I want to find, among 12 films that contain sulfur, one with an electron affinity of 3.412 eV within 0.060 eV. Each candidate is calculated separately with PBE in CP2K. I took the crystal structures from earlier relaxations with LDA. Here is the band gap of each candidate as known from earlier calculations.

```
candidate        crystal structure    film  band gap (eV)
Ga2S3(110)                    Imm2  13.7 Å            2.3
Sc2SeS2(100)                 I-4m2   7.5 Å            0.4
K2PtS2(010)                   Immm  13.7 Å            0.6
Cd5Te4S(11-20)                 R3m   6.7 Å            1.7
Zn5Se2S3(11-20)                R3m   5.7 Å            2.5
CaMoS2Cl(100)                I-4m2   7.6 Å            0.2
CdHgTeS(11-20)                P3m1   8.7 Å            1.2
ZnS(11-20)                     R3m   5.6 Å            2.8
Mg2SeS(11-20)                  R3m   6.1 Å            2.8
BaS(110)                 rock salt  13.3 Å            1.9
AgGaS2(110)                  I-42d   5.9 Å            1.7
PdPtSe2S2(010)              P2_1/c   5.6 Å            0.3
```

Among films that contain sulfur, a larger band gap has mostly gone with a smaller electron affinity in earlier results, and this guides my choice. The first candidate is Sc2SeS2(100). Its electron affinity is 5.304 eV. The value is too high, so the next candidate is Ga2S3(110), with a larger band gap of 2.3 eV. It yields 4.088 eV. To bring the value down I need a larger band gap, so I calculate ZnS(11-20) (2.8 eV) and find 3.261 eV. Too low. I move to a smaller band gap and choose Zn5Se2S3(11-20) (2.5 eV), which gives 3.406 eV. This crystal is the answer, and I need no further candidates.